# Progress report: searching crystals that contain cadmium for a given elastic constant C11

I have 15 crystals that contain cadmium to choose from, and I want one with an elastic constant C11 of 171 GPa within 9 GPa. I compute the elastic constant C11 for one candidate at a time, with MACE-MPA-0 in MACE.

Here are the known values of the formation energy for the candidates, taken from earlier calculations.

| candidate | structure | formation energy (eV/atom) |
|---|---|---|
| Mg2ZnCdO4 | P-4m2 | −2.0467 |
| SrCd2SbP | P3m1 | −0.5256 |
| CdS | zinc blende | −0.6464 |
| Cd3Se2S | P-3m1 | −0.4886 |
| CdBi2O6 | P4_2/mnm | −1.0332 |
| EuCd2SbAs | P-3m1 | −0.5618 |
| Hf4Cd3SnO12 | Im-3 | −2.6759 |
| Li2CdSiS4 | I-4 | −0.9753 |
| Zn4CdO5 | R3m | −1.4556 |
| Ca2CdHgS4 | P3m1 | −1.1282 |
| Li2CdSi2Sn | R3m | −0.0719 |
| Ti2ZnCdO6 | R3 | −2.4715 |
| CaCdAsCl | P-6m2 | −1.1417 |
| MgScGa3CdO8 | R3m | −2.2941 |
| Zn2Cd2TeS3 | P3m1 | −0.5895 |

Earlier results for crystals that contain cadmium indicate that the elastic constant C11 tends to be lower when the formation energy is higher, so I chose candidates with this in mind.

Starting with CdS, I get 60 GPa for the elastic constant C11.

The value is below the target. I therefore chose Zn4CdO5, with its lower formation energy of −1.4556 eV/atom, and got 171 GPa.

This meets the target: Zn4CdO5 gives 171 GPa, after two runs in total.